Gap between filled and empty levels across point defects in crystals that contain tungsten: searching for a target value

Out of 10 point defects in crystals that contain tungsten, the goal is one with a gap between filled and empty levels of 0.537 eV, within 0.080 eV. Candidates are calculated one after another with PBEsol in the unnamed plane-wave code.

The change in volume per atom of every candidate is available from previous calculations, listed below.

\begin{tabular}{lrrr}
\hline
candidate & crystal structure & defect & change in volume (\%) \\
\hline
WMo2Si6 & C222 & P-doped, cell of 36 atoms & 0.031 \\
WPb2O5 & C2/m & Ta-doped, cell of 32 atoms & -3.217 \\
AlWO4 & C2/m & B-doped, cell of 36 atoms & 2.031 \\
WSi2 & P6\_222 & Ge-doped, cell of 27 atoms & 0.662 \\
Zr2WMoO10 & Cm & 5\% N & 0.679 \\
WPbO4 & I4\_1/a & Cl-doped, cell of 24 atoms & 4.731 \\
ZnWO4 & P2/c & Ga-doped, cell of 24 atoms & -0.836 \\
MgWO4 & P2/c & Se-doped, cell of 24 atoms & 11.375 \\
W2MoSi6 & C222 & V-doped, cell of 36 atoms & -0.492 \\
BaWO4 & I4\_1/a & 12.5\% Se & 15.441 \\
\hline
\end{tabular}

Earlier results for point defects in crystals that contain tungsten show that those with a larger change in volume per atom mostly have a larger gap between filled and empty levels. That is a useful guide when choosing the next candidate. First up is BaWO4 with 12.5% Se, with a gap between filled and empty levels of 3.051 eV. To bring the value down, the next candidate needs a smaller change in volume per atom. That is Zr2WMoO10 with 5% N, with 0.679 %, which gives 0.495 eV. So this crystal is the one, found after two runs.